# Which of the crystals of space group R3m has the desired elastic constant C12?

Here, 10 crystals of space group R3m are candidates for an elastic constant C12 of 57 GPa, with a tolerance of 6 GPa. Their elastic constants C12 are calculated singly with SevenNet-l3i5, run in SevenNet, until one fits.

Previous calculations have established the volume per atom of all the candidates, which are summarised in the table below.

```json
[
  {"candidate": "MgScGaO4", "volume per atom (Å³)": 11.60},
  {"candidate": "ZrSnSe3", "volume per atom (Å³)": 30.84},
  {"candidate": "MgRuN2", "volume per atom (Å³)": 12.70},
  {"candidate": "Al5As2P3", "volume per atom (Å³)": 21.76},
  {"candidate": "Hf4CrCN4", "volume per atom (Å³)": 11.36},
  {"candidate": "MgHfZn3O6", "volume per atom (Å³)": 12.27},
  {"candidate": "Zr4SeS7", "volume per atom (Å³)": 24.37},
  {"candidate": "VMoC", "volume per atom (Å³)": 11.92},
  {"candidate": "MgZn4Te2Se3", "volume per atom (Å³)": 26.82},
  {"candidate": "MgGaInS4", "volume per atom (Å³)": 22.11}
]
```

The choice of candidates is guided by a trend seen in earlier results for crystals of space group R3m, in which a larger volume per atom is mostly accompanied by a lower elastic constant C12.

For VMoC, the first crystal examined, the result is 181 GPa.

Since the value is too high, the next candidate should have a larger volume per atom. Zr4SeS7, with 24.37 Å³, gives 23 GPa.

A linear estimate from the last two results gives a volume per atom of about 21.69 Å³. Al5As2P3 is nearest among those left. Its volume per atom is 21.76 Å³, and it gives 57 GPa.

That matches the target of 57 GPa, so this crystal is the one being looked for.